The aim here is to find the share of Te replaced by Se that gives Te (P3_221) a lattice parameter b of 4.05 Å within 0.02 Å. All calculations were done with LDA in CP2K 2026.2. Only 0, 16.7, 66.7, 83.3 and 100 % can be used as settings.

The first run, at 66.7 %, gives 4.10 Å. Because the result is too high and a single point gives no direction, the next run was at 0 %. It yields 4.34 Å.

Drawing a straight line through the two most recent results puts the target at roughly 81 %. The nearest setting I can use is 83.3 %. It gives 4.05 Å. That is close enough to the target of 4.05 Å, and no further runs were needed.